**Finding the right strain along [001] under uniaxial stress for a target uniaxial stress of Ta2Nb4CN2 (C2)**

For Ta2Nb4CN2 (C2), which strain along [001] under uniaxial stress brings the uniaxial stress to 3.326 GPa, give or take 0.400 GPa? We find out by running PBE in VASP 6.6.1. Keep in mind that the runs are limited to -1, -0.5, +0.5 and +1 %.

At +0.5 %, the first result is 1.750 GPa. The current value is too low. From physics, more stretching needs more tensile stress, so the search moves on to +1 %. The result is 3.462 GPa. That meets the target, so we stop after two runs.